Which of 13 crystals that contain tin has a minimum direct gap of 1.384 eV, within 0.200 eV? To answer this, the minimum direct gap is computed for each candidate in turn, with revPBE in FLEUR MaX-R8.1. Structural relaxation preceded these calculations and was performed with PBEsol. The candidates and their known mean atomic mass are listed below.

| candidate | structure | mean atomic mass (u) |
|---|---|---|
| Ba2TiSnO6 | P4/mmm | 53.72 |
| Sr2HfSnO6 | I4/m | 56.84 |
| NaSnP | P6_3mc | 57.56 |
| BaSrZrSnO6 | F-43m | 53.09 |
| SnO2 | rutile | 50.24 |
| Si4SnC5 | P3m1 | 29.11 |
| Hg2SnPb2S5 | R3m | 109.46 |
| GeSnCO | R3m | 54.84 |
| BaSnO3 | cubic perovskite | 60.81 |
| Sr2ZrSnO6 | P4/mmm | 48.12 |
| Cd2SnPb2S5 | R3m | 91.82 |
| GeSnSeS | R3m | 75.59 |
| HfSnO4 | P4/mmm | 60.20 |

The choice was guided by a trend found in earlier results for crystals that contain tin: where the mean atomic mass is higher, the minimum direct gap is mostly smaller.

1. For the first candidate, GeSnSeS, the minimum direct gap comes out as 0.170 eV.
2. To raise the result, a candidate with a lower mean atomic mass is selected: NaSnP (57.56 u), giving 1.362 eV.

Its value lies within the tolerance, and it is thus the crystal sought.